### Search among crystals of two elements for a target minimum direct gap

This section searches 15 crystals of two elements for a minimum direct gap of 3.48 eV ± 0.10 eV. Calculations use OFR2 in VASP 6.6.1, one candidate at a time. Values of the volume per atom, known from earlier calculations, are:

```
candidate    structure  volume per atom (Å³)
La2S3            P-3m1                25.846
SiTe2            I-42d                32.971
InP           wurtzite                25.435
BAs               R-3m                13.915
HfSe2           Pca2_1                22.242
Rb2O            rutile                29.722
CdSe       zinc blende                28.200
K2O             rutile                25.232
La2Se3           P-3m1                29.085
GeO2            rutile                 9.417
SiSe2            I-42d                25.601
La2O3            P-3m1                15.983
CdSe          wurtzite                28.260
AlP        zinc blende                20.383
HfO2            Pca2_1                10.893
```

Among crystals of two elements, a larger volume per atom has mostly gone with a smaller minimum direct gap in earlier results, and the search uses this. The search starts with InP, which gives 0.82 eV. Below target. A candidate with a smaller volume per atom is taken: HfO2, volume per atom = 10.893 Å³, giving 4.67 eV. Fitting a straight line to the last two points gives a volume per atom of about 15.388 Å³. La2O3, at 15.983 Å³, is the nearest match left. It yields 3.96 eV. Linear estimate from the last two results: volume per atom ≈ 19.424 Å³. Nearest remaining candidate: AlP (20.383 Å³), result 3.44 eV. This crystal is the one that was looked for.